## The mean nearest-neighbour distance of GaInN2 (R3m) as the biaxial strain in the (0001) plane is varied

At which biaxial strain in the (0001) plane does the mean nearest-neighbour distance of GaInN2 (R3m) come to 2.0221 Å, within 0.0009 Å? We answered this with PET-OMat-S calculations in UPET. Only 0, +0.75, +1.5 and +2.25 % are available as settings for the runs.

We started at +1.5 %. This gives 2.0279 Å. It is known that stretching a crystal usually moves its atoms apart. The result so far was too high, so the next setting was +0.75 %. This gave 2.0222 Å. This meets the target within the tolerance. The search required two runs.